The task is to find the biaxial strain in the (010) plane at which W3MoS8 (Pmm2) has a density of 7.510 g/cm³, to within 0.020 g/cm³. Calculations with PBE+D3(BJ), run in GPAW, are used for this. Runs can be carried out at -3.6, -2.4, -1.2 and 0 %, and at no other setting.

At 0 %, the starting point, the result is 7.202 g/cm³.

The current value is too low, and stretching a crystal usually lowers its density. Accordingly, -1.2 % is chosen next. It gives 7.348 g/cm³.

From a linear estimate based on the last two runs, the target should be reached at roughly -2.5 %. The nearest available setting is -2.4 %, so the next run is made there. It gives 7.500 g/cm³.

The result lies within the tolerance of the target value, and the search stops after three runs.